# Matching a target band gap within crystals of space group P4/mmm that contain chlorine

Candidates from 9 crystals of space group P4/mmm that contain chlorine are calculated one by one with PBE0@PBE in GPAW until one has a band gap of 7.73 eV within 0.20 eV. The structures had been relaxed with r2SCAN before these calculations.

Known values of mean atomic mass for the candidates are given below.

```
candidate     mean atomic mass (u)
Li2ClF                        17.1
Li2ICl                        44.1
NaLiCl2                       25.2
Na2ClF                        25.1
Cs2Sn2IBr4Cl                  98.5
CsSnIBrCl                     98.8
NaAgCl2                       50.4
CsSnBr2Cl                     89.4
K2PdCl4                       46.6
```

The choice uses the trend found earlier for crystals of space group P4/mmm that contain chlorine: a higher mean atomic mass mostly comes with a smaller band gap. The first candidate, CsSnBr2Cl, gives 1.81 eV. Since the result is too low, we turn to a lower mean atomic mass and take Na2ClF (25.1 u). It gives 7.77 eV. It is thus the crystal sought, identified after two runs.